### Tuning the density of Ni3Si (Cu3Au type) through the strain along [110] under uniaxial stress

We look for the strain along [110] under uniaxial stress that gives Ni3Si (Cu3Au type) a density of 7.94 g/cm³, within 0.01 g/cm³, using PET-OMat-S calculations in UPET 0.3.1. The available runs cover -2.4, -1.6, -0.8 and 0 % and nothing in between.

A first run at 0 % returns 7.91 g/cm³. The value so far is too low. Since stretching a crystal usually lowers its density, the next setting to try is −0.8 %, which gives 7.94 g/cm³. This lies close enough to the target to end the search.